**Matching a target substitution energy within a set of arsenic-doped crystals that contain silicon**

Objective: one of 8 arsenic-doped crystals that contain silicon with a substitution energy of 0.49 eV, to within 0.02 eV. Method: SevenNet-l3i5 in SevenNet 0.13.0, one candidate per run.

For each candidate, the change in volume per atom is available from earlier calculations and is given in the table below.

| candidate | crystal structure | defect | change in volume (%) |
|---|---|---|---|
| Si7Sn | I-42m | As-doped, cell of 32 atoms | -1.463 |
| Ti2Si3Ge | C222_1 | As-doped, cell of 24 atoms | 0.173 |
| ZrHfSi2 | Amm2 | As-doped, cell of 24 atoms | 1.059 |
| SiGe4Sn | P3m1 | As-doped, cell of 24 atoms | 0.409 |
| Si4SnC5 | R3m | As-doped, cell of 30 atoms | 4.089 |
| SiGe | P2_1/m | As-doped, −1.2% biaxial strain in the (001) plane, cell of 32 atoms | 0.126 |
| Li2Si | R-3m | As-doped, cell of 24 atoms | 0.629 |
| CoNiSi4 | R-3m | As-doped, cell of 24 atoms | 1.105 |

For arsenic-doped crystals that contain silicon, a higher substitution energy is mostly found together with a larger change in volume per atom, according to earlier results. Candidates are chosen accordingly.

The first candidate, As-doped Si7Sn, gives a substitution energy of -0.08 eV. The value falls short of the target. As-doped SiGe, whose change in volume per atom is larger at 0.126 %, is calculated next. It gives 0.27 eV. The last two points, taken as linear, give a change in volume per atom of about 1.125 % for the target. The nearest remaining candidate, As-doped CoNiSi4 with 1.105 %, gives 0.48 eV. As this result lies within tolerance of the target value, this crystal is the one sought.